The question here is at which pressure the mean nearest-neighbour distance of LiZnPS4 (I-4) reaches 2.1334 Å, within 0.0008 Å. Calculations with PBEsol in VASP are used to answer it. Calculations are available only at the following settings: 0, 0.5, 1 and 2 GPa.

At 0 GPa, the first run gives 2.1426 Å.

The value so far is too high. Since pressure usually brings the atoms closer together, the next setting to try is 0.5 GPa, which gives 2.1381 Å.

Following a straight line through the previous two results leads to about 1.02 GPa, so the next run is at 1 GPa. It gives 2.1339 Å.

This is close enough to 2.1334 Å to end the search, which took three runs in total.